Among 12 crystals that contain chromium, the task is to find one with a minimum optical phonon frequency of 93 cm⁻¹, within 5 cm⁻¹. The minimum optical phonon frequency is calculated with PBE in VASP, one candidate at a time. From earlier calculations, the volume per atom is already known for each candidate. The values are as follows.

| candidate | structure | volume per atom (Å³) |
|---|---|---|
| CrSi2 | P6_422 | 11.9 |
| K3NaCr2O8 | P-3m1 | 16.7 |
| Cr3GaN | Pm-3m | 11.2 |
| K3Cr2CuO8 | P-3m1 | 15.3 |
| CrRh3 | Cu3Au type | 13.6 |
| CrAgSe2 | R3m | 21.5 |
| K3LiCr2O8 | P-3m1 | 15.6 |
| TiCrN2 | P4/mmm | 9.3 |
| MnCrTe2 | P4/mmm | 23.6 |
| CrFeO3 | R-3 | 10.0 |
| Na2CrInO4 | C2/m | 11.7 |
| KLaCr2O6 | P4/mmm | 11.4 |

Among crystals that contain chromium, a larger volume per atom has mostly gone together with a lower minimum optical phonon frequency in earlier results, and the search uses this to choose the next candidate.

First, KLaCr2O6 is calculated, giving 84 cm⁻¹.

Since the value is too low, the next choice is Cr3GaN, with a smaller volume per atom of 11.2 Å³. The result is 95 cm⁻¹.

With this result, the search for a crystal near 93 cm⁻¹ is complete.